**Biaxial strain in the (001) plane required for a given density of Ba4FeNiO8 (Pc)**

For Ba4FeNiO8 (Pc), the biaxial strain in the (001) plane is adjusted until the calculated density lies within 0.01 g/cm³ of 5.39 g/cm³. All runs use PBE in the unnamed code. Calculations are available only at the following settings: 0, +0.75, +1.5 and +2.25 %.

The first run, at 0 %, gives 5.48 g/cm³. Present result: too high. Relevant relation: stretching a crystal usually lowers its density. Next setting: +1.5 %. Result at +1.5 %: 5.42 g/cm³.

A straight line through the two most recent runs puts the target at roughly +2.25 %. The next run uses +2.25 %, the closest possible setting, and yields 5.38 g/cm³. The tolerance is met, and no further runs are needed. The search took three runs.